# Searching potassium-doped crystals for one with a wanted change in volume per atom

You wanted to know which of the 8 potassium-doped crystals has a change in volume per atom of -0.5 %, within 0.1 %. Since the change in volume per atom has to be calculated for one candidate at a time, I ran them one after another with PBEsol in GPAW. Earlier calculations give the distance to the site's neighbours for every candidate, and I have collected these in the following table.

| candidate | crystal structure | defect | mean distance to neighbours (Å) |
|---|---|---|---|
| CsSi | I4_1/acd | K-doped, cell of 32 atoms | 3.7548 |
| SrGa2 | P6/mmm | K-doped, cell of 24 atoms | 3.4752 |
| SrB6 | Pm-3m | K-doped, cell of 56 atoms | 3.0751 |
| MoP | WC type | K-doped, cell of 36 atoms | 2.6010 |
| BaGa6Ir | P4/mmm | K-doped, cell of 32 atoms | 3.4372 |
| NaLi2H3 | P-3m1 | K-doped, cell of 54 atoms | 2.4488 |
| RbMgH3 | cubic perovskite | K-doped, cell of 40 atoms | 2.8435 |
| CsRb3 | Fm-3m | K-doped, cell of 32 atoms | 4.7458 |

Among potassium-doped crystals, a larger distance to the site's neighbours has mostly gone with a smaller change in volume per atom in earlier results, which helped decide which candidate to try.

For K-doped CsRb3, the first one I calculated, the result was -1.1 %. The value fell short, so I went on to K-doped CsSi, whose distance to the site's neighbours of 3.7548 Å is smaller. It came out at -1.0 %. Being too low, the result pointed to a crystal with a smaller distance to the site's neighbours. That was K-doped SrGa2, at 3.4752 Å, with a result of 1.1 %. We have now finished three runs without finding a suitable crystal. Taken together, the search rule and the results suggest a distance to the site's neighbours somewhere between 3.4752 Å and 3.7548 Å, with -0.5 % as the value we were after, but there is no candidate left to try in that range. For reference, the closest value came from K-doped CsSi, which gave -1.0 %.